### Strain along [111] under uniaxial stress and the transverse strain of Al2Au (antifluorite)

The task is to locate the strain along [111] under uniaxial stress for which the transverse strain of Al2Au (antifluorite) equals -0.137 %, with a tolerance of 0.030 %. All runs use r2SCAN in VASP. Because the runs were restricted to -1, -0.5, +0.5 and +1 %, intermediate settings are not considered here.

The search begins at -0.5 %, where the result is 0.141 %. As the result is too high and a crystal that is stretched in one direction usually shrinks across it, the search moves to +1 %. That run gives -0.291 %. According to a linear estimate from the last two runs, the target lies at about +0.47 %. A run at the nearest available setting, +0.5 %, gives -0.144 %. Since the target of -0.137 % is met within the tolerance, the search stops here.

In order of execution, the runs are summarized in the table below.

| strain (%) | transverse strain (%) |
|---|---|
| -0.5 | 0.141 |
| 1 | -0.291 |
| 0.5 | -0.144 |